# Matching a target maximum zone-centre phonon frequency without LO shift within crystals of space group I-42d that contain tellurium

This entry records a search among 9 crystals of space group I-42d that contain tellurium for a maximum zone-centre phonon frequency without LO shift of 244.3 cm⁻¹, within 6.0 cm⁻¹. I run PBE in VASP for one candidate at a time. Below is the volume per atom of each candidate, taken from earlier calculations.

```
candidate,volume per atom (Å³)
AgInTe2,35.043
AlCuTe2,28.138
MgCdTe2,35.322
InCuTe2,31.296
LiAlTe2,30.665
GaAgTe2,31.625
LiGaTe2,30.771
LiInTe2,34.073
AlAgTe2,31.430
```

The choice is guided by earlier results for crystals of space group I-42d that contain tellurium, where a larger volume per atom has mostly come with a lower maximum zone-centre phonon frequency without LO shift.

1. The first run, on LiInTe2, gives 305.0 cm⁻¹.
2. That is too high, so I take a crystal with a larger volume per atom: MgCdTe2, with 35.322 Å³. It gives 247.2 cm⁻¹.

So this is the one, found after two runs.